Our goal is a density of 5.45 g/cm³ for Ti3Nb3Al2C4 (P-3m1), within 0.01 g/cm³, and the setting we can change is the biaxial strain in the (0001) plane. We find it by running rSCAN calculations in VASP. To answer this, we work with a short list of settings: -1, 0, +1 and +2 %. No other settings can be used for the runs.

The first run, at 0 %, gives 5.52 g/cm³.

Let us use what we know from physics. The current value is too high, and stretching a crystal usually lowers its density. That points us toward +1 %, and the calculation gives 5.45 g/cm³.

We have reached 5.45 g/cm³ within the tolerance, and the search ends here.